# Setting the mean nearest-neighbour distance of SiGe5N8 (Pm) by biaxial strain in the (001) plane

Target: a mean nearest-neighbour distance of 1.8244 Å for SiGe5N8 (Pm), tolerance 0.0008 Å. Variable: biaxial strain in the (001) plane. Calculations: PBEsol in GPAW. Only the settings -0.8, 0, +0.8 and +1.6 % can be run.

Starting at 0 %, the calculation gives 1.8149 Å. Status: too low. Because stretching a crystal usually moves its atoms apart, the search moves to +1.6 %, which yields 1.8249 Å. This is within tolerance of the target, and the search ends.